# A worked search: matching a target Debye temperature among crystals that contain cadmium

Here we search 8 crystals that contain cadmium for one with a Debye temperature of 285.4 K, with a tolerance of 6.0 K. Each step is an r2SCAN+D4 calculation in VASP for a single candidate. The following table collects the volume per atom of each candidate from earlier calculations.

| candidate | structure | volume per atom (Å³) |
|---|---|---|
| Mg3CdTe3S | Pmm2 | 30.5 |
| KCdSb | P4/nmm | 31.7 |
| CdHg3Te3S | Pmm2 | 32.5 |
| Cd2SeS | P4/mmm | 21.5 |
| CsCdSb | P4/nmm | 36.5 |
| CaCd | CsCl type | 27.5 |
| MgCdHg2Te3S | Pm | 31.9 |
| CdS | rock salt | 20.1 |

Earlier results for crystals that contain cadmium show that those with a larger volume per atom mostly have a lower Debye temperature. We can use this to guide our choice.

Starting with Mg3CdTe3S, we get a Debye temperature of 207.1 K. Too low. The next candidate should have a smaller volume per atom, so we take Cd2SeS, at 21.5 Å³, and get 286.6 K. This lies within the tolerance, so the search ends with this crystal.